### Finding the shear strain between [1-100] and [11-20] at which MoSe2 (P6_3/mmc) reaches a target mean nearest-neighbour distance

At which shear strain between [1-100] and [11-20] the mean nearest-neighbour distance of MoSe2 (P6_3/mmc) comes to 2.515 Å, within 0.002 Å, is settled here by calculations with LDA in SIESTA. Within this work, runs are possible at 0, +2.25, +4.5 and +6.75 % and at no other settings.

With 0 % as the first setting, the result is 2.528 Å. A value that is too high at an end of the range leaves just one direction to go. So the search moves to +4.5 %. This run gives 2.512 Å. With the target bracketed by the runs at 0 % and +4.5 %, the setting +2.25 % in between is chosen next. The result is 2.520 Å. No setting reaches the target. The neighbouring settings +2.25 % and +4.5 % give results on either side of 2.515 Å, but neither lies within the tolerance. The closer of the two is +4.5 %, with 2.512 Å. A straight line between the two results reaches the target at about +3.7 %.